Task: among 10 crystals that contain antimony, find one whose shear modulus is 23.53 GPa, within 0.70 GPa. Candidates are computed one after another. We use PBE+D3(BJ) in VASP. Each candidate's volume per atom was calculated before. The values are listed here.

```
candidate   structure  volume per atom (Å³)
Sb4Te3Se2S         Cm                28.319
BiSbBr2O2        Imma                20.419
Sb2AsPO8           Pm                14.280
BiSbBr6            C2                34.739
Mg2SbI            R3m                34.933
SbAsSe3           R3m                24.194
Sb2Te2ICl        P3m1                32.824
InSbSe3           R3m                25.698
TlSbO2           P4mm                18.648
Sb4Te2Se3S         Pm                27.403
```

Earlier results for crystals that contain antimony show a pattern. Those with a larger volume per atom mostly have a lower shear modulus. This guides the choice.

The first calculation is for Sb2Te2ICl. It yields 13.83 GPa.

Too low. The next candidate needs a smaller volume per atom. We take SbAsSe3, at 24.194 Å³. The result is 28.63 GPa.

A straight line through the last two results puts the target at a volume per atom of about 27.168 Å³. Among those left, Sb4Te2Se3S comes nearest, at 27.403 Å³. It gives 23.69 GPa.

The result meets 23.53 GPa. So this crystal is the answer.